# Mean nearest-neighbour distance of GaAlAs2 (P3m1) versus pressure: search for a target value

Runs with GFN1-xTB in tblite 0.8.0 determine at which pressure the mean nearest-neighbour distance of GaAlAs2 (P3m1) comes to 2.36 Å, within 0.01 Å. Only the settings 0, 2, 4 and 8 GPa are accessible to the calculations.

At 2 GPa, the first run yields 2.42 Å.

As the value is too high and pressure usually brings the atoms closer together, the next run uses 4 GPa. The result is 2.40 Å.

A linear estimate from the last two runs gives about 8.0 GPa. The closest setting available is 8 GPa, which yields 2.36 Å.

This is within tolerance of the target, 2.36 Å, and the search ends after three runs.

The runs, listed in the order in which they were made:

\begin{tabular}{lr}
\hline
pressure (GPa) & mean nearest-neighbour distance (Å) \\
\hline
2 & 2.42 \\
4 & 2.40 \\
8 & 2.36 \\
\hline
\end{tabular}